The question for HfO2 (Pca2_1) is at which pressure its effective electron mass reaches 1.717 mₑ, within 0.010 mₑ. We are answering it with PBEsol calculations in SIESTA 5.4.2. Before these calculations, we relaxed all structures with r2SCAN. We can carry out the calculations at 0, 2.5, 5, 7.5 and 10 GPa, and at no other settings.

We started at 5 GPa and got 1.661 mₑ. This falls short of the target, and a single run gives no direction, so we added a run at 2.5 GPa. The result is 1.714 mₑ. This is close enough to the target of 1.717 mₑ, and we stop after two runs.